Band gap of ZrTi3O8 (P-4m2) as a function of biaxial strain in the (110) plane

Runs with rev-vdW-DF2 in CP2K are used to find the biaxial strain in the (110) plane at which ZrTi3O8 (P-4m2) reaches a band gap of 1.94 eV. A deviation of up to 0.01 eV is accepted. The settings available for runs are -3.6, -2.4, -1.2 and 0 %, and no others.

The first run, at 0 %, gives 1.98 eV.

The first run at an extreme setting gave a value that was too high. This leaves settings on one side only. We therefore try -1.2 %. The result is 1.94 eV.

This falls within the tolerance of the target value, 1.94 eV. The search ends after two runs.